**Effect of biaxial strain in the (10-10) plane on the mean nearest-neighbour distance of Al2CoCu (R3m), with a target value in view**

I search for the biaxial strain in the (10-10) plane that brings the mean nearest-neighbour distance of Al2CoCu (R3m) to 2.519 Å ± 0.001 Å, calculating with PBE in VASP 6.6.1. Available settings: 0, +1, +2 and +3 %. Calculations at other settings are not possible.

Starting at +3 %, I get 2.527 Å. My current result is too high, and stretching a crystal usually moves its atoms apart. I therefore chose +1 % and obtained 2.509 Å. A straight line through the last two runs reaches the target at about +2.1 %. The nearest available setting is +2 %, which gives 2.519 Å. This meets the target within the tolerance, which ends the search after three runs.